Question: at which pressure does the lattice parameter c of CoW5 (Cmmm) reach 4.4162 Å, within 0.0020 Å? Answered by calculations with EAM in LAMMPS. Runs can be set up at 0, 2.5, 5 and 7.5 GPa. Intermediate settings are not possible.

Initial setting 0 GPa. Result: 4.4462 Å.

So far the value is too high. The next run uses 2.5 GPa, chosen because pressure usually shortens the lattice parameters. It gives 4.4314 Å.

From a linear estimate through the last two points, the target lies at about 5.1 GPa. The nearest setting available is 5 GPa, which gives 4.4174 Å.

That meets the target 4.4162 Å within tolerance. Search stopped after three runs.